Which of these 10 crystals that contain caesium has a band gap of 3.146 eV, to within 0.090 eV? We work through them one at a time with HSE06 in the unnamed plane-wave code. We did not relax the structures again here. They come from an earlier relaxation with PBEsol. Below is the mean atomic mass of each candidate, known before the search starts.

| candidate | structure | mean atomic mass (u) |
|---|---|---|
| CsPH2O4 | P2_1 | 29 |
| CsCuH2O2 | C2 | 38 |
| Cs3LaLu2S6 | C2/m | 90 |
| Cs3La2LuS6 | C2/m | 87 |
| CsRbPb2Cl6 | Pmn2_1 | 85 |
| CsCrCl3 | C2/m | 58 |
| Cs2Pb2I3Cl3 | Pmmm | 117 |
| CsLuS2 | R-3m | 93 |
| Cs4ZrGeCl12 | R-3m | 62 |
| Cs2PdI6 | Fm-3m | 126 |

For crystals that contain caesium, earlier results show a band gap that is mostly smaller where the mean atomic mass is higher. We let this guide which candidate to try.

Our first calculation is for Cs2PdI6: 0.489 eV.

To bring the value up we choose a lower mean atomic mass: CsRbPb2Cl6 has 85 u and gives 4.194 eV.

A linear estimate from the last two results points to a mean atomic mass of about 97 u. The closest remaining candidate is CsLuS2, at 93 u. It gives 2.942 eV.

Fitting a straight line to the last two results gives an estimated mean atomic mass of 92 u. Cs3LaLu2S6, at 90 u, is the best match left. It yields 3.091 eV.

This is within the tolerance, so the search ends with this crystal after four runs.